Dependence of the volume per atom of Ba2NbRuO6 (P4/mmm) on biaxial strain in the (110) plane

For Ba2NbRuO6 (P4/mmm), the biaxial strain in the (110) plane that gives a volume per atom of 13.3 Å³ within 0.1 Å³ is determined with PBEsol, using VASP. Runs are possible only at the following settings: -1.5, 0, +1.5 and +3 %.

The initial calculation is performed at 0 % and yields 13.1 Å³. The value obtained so far is too low. Since stretching a crystal usually gives it more volume, +1.5 % was run next, and 13.3 Å³ was obtained. With this, 13.3 Å³ is reached within the tolerance, and no further setting is tried.